# Tuning the density of states near the Fermi level of ReMoS4 (single layer) by biaxial strain in its plane

Target: a density of states near the Fermi level of 0.579 states/eV per atom for ReMoS4 (single layer), within 0.005 states/eV per atom. Setting varied: biaxial strain in its plane. Method: PBE in GPAW. Only the settings -1.5, -0.75, 0, +0.75 and +1.5 % can be used here, so any value in between has to be judged from these runs.

The first run, at 0 %, gives 0.549 states/eV per atom. Since the value is too low and one run says nothing about direction, we add a run at +1.5 %, which yields 0.593 states/eV per atom.

The last two runs suggest, by a straight line, a setting of about +1.02 %. At +0.75 %, the closest available, the result is 0.577 states/eV per atom. That meets the target within the tolerance, which ends the search after three runs.

The following table gives each run in turn, in the same order as they were made.

\begin{tabular}{lr}
\hline
strain (\%) & DOS within 0.2 eV of the Fermi level (states/eV per atom) \\
\hline
0 & 0.549 \\
1.5 & 0.593 \\
0.75 & 0.577 \\
\hline
\end{tabular}